Here 10 crystals that contain ruthenium are checked one at a time for a density of states near the Fermi level of 0.784 states/eV per atom, to within 0.020 states/eV per atom, using LDA in SIESTA 5.4.2. For guidance, here is the known mean atomic mass of each candidate.

| candidate | structure | mean atomic mass (u) |
|---|---|---|
| TaAlCoRu | Pmmm | 92.0 |
| TiNb3Ru4 | Cmmm | 91.4 |
| CoNiRuSi6 | Imm2 | 43.0 |
| NiRu3 | Pmm2 | 90.5 |
| Al3Co2Ru | P4/mmm | 50.0 |
| TaCoNiRu | Pmmm | 99.9 |
| IrRuO4 | Cmmm | 59.5 |
| Al5RuW2 | P4/mmm | 75.5 |
| NiRuGe | P6_3/mmc | 77.5 |
| Ru2MoSi6 | I4/mmm | 51.8 |

We can use a trend seen before in crystals that contain ruthenium: a higher mean atomic mass mostly comes with a higher density of states near the Fermi level. It points to the next candidate.

Candidate one is Al5RuW2, which gives 0.546 states/eV per atom.

The value falls short, so we pick TaAlCoRu, with a higher mean atomic mass of 92.0 u. Its result is 0.797 states/eV per atom.

That matches 0.784 states/eV per atom within the tolerance, so this is our crystal.